# The Young's modulus of crystals that contain lanthanum: a screening study

Among 14 crystals that contain lanthanum, a crystal with a Young's modulus of 147 GPa, within 8 GPa, is sought. Each candidate is calculated in turn with r2SCAN using VASP 6.6.1. The table lists the formation energy of the candidates, as obtained in earlier calculations.

| candidate | formation energy (eV/atom) |
|---|---|
| La3Al (Cu3Au type) | -0.223 |
| LaAl2 (cubic Laves) | -0.549 |
| LaH2 (fluorite) | -0.749 |
| KLaHf2O6 (P4/mmm) | -3.649 |
| LaAgO2 (R-3m) | -2.428 |
| LaCN2F (Cmcm) | -1.963 |
| LaAs (rock salt) | -1.860 |
| LaIn (CsCl type) | -0.652 |
| LaYO3 (P3m1) | -3.792 |
| LaLuO3 (P3m1) | -3.741 |
| LaGa3 (Cu3Au type) | -0.478 |
| LaAlPbO4 (I4mm) | -2.866 |
| LaAlO3 (cubic perovskite) | -3.685 |
| LaNbSi2O8 (I-4m2) | -3.069 |

The choice of candidates follows a trend seen in earlier results for crystals that contain lanthanum, where a higher formation energy mostly goes with a lower Young's modulus. For LaIn, the first candidate, the Young's modulus comes out as 59 GPa. The value lies below the target, so LaCN2F, whose formation energy is lower at -1.963 eV/atom, is calculated next. It gives 112 GPa. Drawing a straight line through the two latest results gives a formation energy of roughly -2.829 eV/atom. Among the candidates left, LaAlPbO4 (-2.866 eV/atom) is closest and gives 150 GPa. This crystal therefore meets the criterion, and the search stops after three runs.